Calculations with rVV10, run in the unnamed plane-wave code, were used to find the number of layers that brings the band gap of WTe2 (R3m) to 1.02 eV, allowing a deviation of 0.01 eV. Calculations for this entry are available only at 1, 2, 3 and 4 layers.

At 3 layers, the starting point, the calculation yields 0.89 eV. This is too low, and since a single run does not show which way to go, a second one is made at 2 layers, giving 0.95 eV.

Since the target has not yet been reached, the search continues in the same direction to 1 layer, where the result is 1.02 eV. This result lies within the tolerance, and the search ends.